Among 11 crystals of space group Pm, I searched for one with a Young's modulus within 5 GPa of 204 GPa, calculating the candidates one at a time with MACE-MPA-0 in MACE.

Values of the formation energy from earlier calculations are available for all candidates. They are listed here.

| candidate | formation energy (eV/atom) |
|---|---|
| Hf3MoSi4 | -0.65 |
| Ni2PdPtSi2Ge2 | -0.46 |
| AlGa2SbAs2 | -0.30 |
| CrMoBiSb3 | 0.19 |
| Zr4Ni4Si3Ge | -0.88 |
| CoPdSiGe | -0.38 |
| HfTi2NiSi4 | -0.59 |
| Al6As4PN | -0.53 |
| InB3Sb2P2 | 0.15 |
| ZrTi3Al3Ga | -0.42 |
| Pt3IrSi3Ge | -0.64 |

I relied on a trend seen in earlier results for crystals of space group Pm: where the formation energy is higher, the Young's modulus mostly falls. The first candidate is HfTi2NiSi4, and its Young's modulus comes out as 141 GPa. That is too low, so I turned next to a crystal with a lower formation energy: Zr4Ni4Si3Ge, whose formation energy is -0.88 eV/atom. It gives 207 GPa. This crystal is the one I was looking for.